Locating the share of Hf replaced by Nb at which HfC (rock salt) reached the desired lattice parameter a

Calculations with PBEsol in VASP were made to find at which share of Hf replaced by Nb the lattice parameter a of HfC (rock salt) would come to 3.26 Å, with a tolerance of 0.01 Å. No settings other than 0, 33.3, 66.7 and 100 % could be used for the runs.

Starting at 33.3 %, the calculation gave 3.22 Å.
As the result lay below the target and the direction was not yet known, a second run was made at 0 %. This gave 3.26 Å.
This result met the target of 3.26 Å within the tolerance, which ended the search after two runs.